Adjusting the share of Se replaced by Te to give PbSe (rock salt) a chosen bulk modulus

The question here is at which share of Se replaced by Te the bulk modulus of PbSe (rock salt) reaches 50.1 GPa, within 0.5 GPa. Calculations with LDA in SIESTA answer it. Keep in mind that we can only run the calculations at 0, 25, 50, 75 and 100 %, so the answer has to be one of those settings.

At 50 %, the starting point, the result is 53.5 GPa. That lies above the target, and from one run there is no way to know the right direction. So I checked 75 %, and it gives 51.6 GPa. The last two points, joined by a straight line, hit the target at about 95 %. The nearest setting to that is 100 %, which comes out at 49.0 GPa. The search ends without a match. The target of 50.1 GPa falls between the results for the neighbouring settings 75 % and 100 %, and both miss it by more than the tolerance. 100 % comes closest, with 49.0 GPa. Interpolating linearly, the target would be reached at roughly 89 %.